The task is to find the biaxial strain in the (110) plane for which the strain normal to the plane of Sn (I4/mmm) equals 1.55 %, allowing 0.40 %. Runs are done with r2SCAN in GPAW. We are restricted to -2.4, -1.2, +1.2 and +2.4 %. Any other setting cannot be run.

Run 1, at +2.4 %, gives −3.16 %. The result is too low, and a crystal that is stretched in a plane usually gets thinner across it. Moved to +1.2 % accordingly, which gives −1.53 %.

From a linear estimate the target lies at about −1.1 %. The run at −1.2 %, as near as is available, gives 1.46 %. Inside the tolerance, so search finished. Total: three runs.